At which pressure does the density of VCuBr2F (P2/m) reach 5.094 g/cm³, within 0.040 g/cm³? Calculations with r2SCAN in VASP are used to answer this question. Calculations are available only at the following settings: 0, 2.5, 5 and 10 GPa.

An initial run is made at 2.5 GPa, and it gives 5.007 g/cm³. It is well established that pressure raises the density. As the current result was too low, the setting 10 GPa was the sensible next choice, and it returned 5.541 g/cm³. The target lies between the results at 2.5 GPa and 10 GPa, so the next run is at 5 GPa, between the two. It gives 5.208 g/cm³. None of the available settings reproduces 5.094 g/cm³ within the tolerance. The two adjacent settings 2.5 GPa and 5 GPa give results on either side of it. The closest is 2.5 GPa, at 5.007 g/cm³, while a straight line drawn between the two results crosses the target at approximately 3.6 GPa.